Suppose we need the density of WMo (Pmm2) to be 14.91 g/cm³, within 0.01 g/cm³. We find the strain along [010] under uniaxial stress that achieves this by calculating with PBEsol in the unnamed code at one setting after another. Keep in mind that the search is limited to the settings -2.4, -1.2, 0, +1.2 and +2.4 %, because runs can only be carried out at these.

A first run at 0 % returns 14.98 g/cm³. The result so far is too high. Since stretching a crystal usually lowers its density, the next setting should lie on the side that corrects this, so we ran +1.2 %, which gave 14.91 g/cm³. That is close enough to the target of 14.91 g/cm³, and no further runs were needed. In total the search took two runs.